At which pressure does the effective electron mass of AlBN2 (P-6m2) come to 0.62 mₑ, to within 0.01 mₑ? This is answered here by PBE+D3(BJ) calculations using GPAW. No settings other than 0, 0.5, 1, 1.5 and 2 GPa are available for runs.

At 2 GPa, a value of 0.60 mₑ is obtained. At the outermost setting used in the first run, the value came out too low, which leaves only the settings on one side. Of these, 1.5 GPa is taken next and gives 0.62 mₑ. Agreement with the target within the tolerance is reached, and the search is closed, two runs having been made.